We looked for the biaxial strain in the (010) plane that brings the mean nearest-neighbour distance of Ta3WN4 (Imm2) to 2.219 Å (tolerance 0.001 Å), calculating with SevenNet-l3i5 in SevenNet. Only -2, -1, 0, +1 and +2 % can be used as settings for the runs.

We started at 0 %, which gives 2.210 Å. So far the result is too low, and stretching a crystal usually moves its atoms apart. That points to +1 %, which gives 2.217 Å. Since the last step did not go far enough, we went on to +2 %. It gives 2.223 Å. 2.219 Å falls between the results for +1 % and +2 %, two adjacent settings, but neither result is within the tolerance, so no setting qualifies. The best is +1 %, with 2.217 Å. A straight line between them meets the target at roughly +1.3 %.